SnO2 (rutile): adjusting biaxial strain in the (001) plane to reach a given density

The aim is to find the biaxial strain in the (001) plane at which SnO2 (rutile) has a density of 6.82 g/cm³ to within 0.01 g/cm³, using LDA in VASP 6.6.1. Calculations can only be run at the following settings: 0, +1, +2 and +3 %.

At +1 % the result is 6.90 g/cm³. So far the result is too high, and stretching a crystal usually lowers its density. That points to +3 %, which gives 6.72 g/cm³.

Linearly, the target should lie near +1.9 %. The closest setting available is +2 %, and it gives 6.81 g/cm³. That is within the tolerance of the target, so the search stops here.